The aim is to find the biaxial strain in the (0001) plane at which the band gap of Ga3AlN4 (R-3m) reaches 1.03 eV, within 0.01 eV. This is determined by a series of PBE calculations in Quantum ESPRESSO. Calculations are available only at the following settings: -0.75, 0, +0.75 and +1.5 %.

The first run, at 0 %, gives 1.13 eV. This is above the target, and a single run does not show in which direction to move. A second run is therefore made at +1.5 %, giving 0.91 eV.

A straight line through the last two results reaches the target at about +0.68 %. The nearest available setting, +0.75 %, gives 1.02 eV. The result lies within the tolerance, so the search is concluded.